At which strain along [1-100] under uniaxial stress does the uniaxial stress of Hf4TeSe6S (P3m1) come to -2.56 GPa, within 0.30 GPa? We answer this with PBE+D3(BJ) calculations in VASP 6.6.1. Calculations are available only at -3, -1.5, +1.5 and +3 %.

We begin at +3 %, which gives 2.92 GPa. The value so far is too high. Since more stretching needs more tensile stress, the next run used -1.5 %, which gave -1.63 GPa. A straight line through the last two runs reaches the target at about -2.4 %. The nearest available setting, -3 %, gives -3.34 GPa. Neither -3 % nor -1.5 % reaches -2.56 GPa within the tolerance, although the two neighbouring settings bracket it. A linear fit through both results gives about -2.3 %. The best available setting is -3 %, with -3.34 GPa.